We want to find the pressure at which MgSnO2 (P4mm) has a density of 4.477 g/cm³, give or take 0.070 g/cm³. To get there, we run LDA in VASP. The runs are limited to 0, 2, 4, 6 and 8 GPa, with nothing in between.

The first run, at 4 GPa, gives 4.953 g/cm³. So far the result is too high. The physics helps here: pressure raises the density. Following that, we pick 2 GPa, which comes out at 4.705 g/cm³. From a straight line through the last two runs, the target should be around 0.2 GPa. We run at 0 GPa, the nearest available setting, and get 4.340 g/cm³. The target of 4.477 g/cm³ lies between the results for 0 GPa and 2 GPa, which are neighbouring settings, but neither one is within the tolerance. The closer of the two is 0 GPa, at 4.340 g/cm³. A straight line between the two results would hit the target at about 0.8 GPa.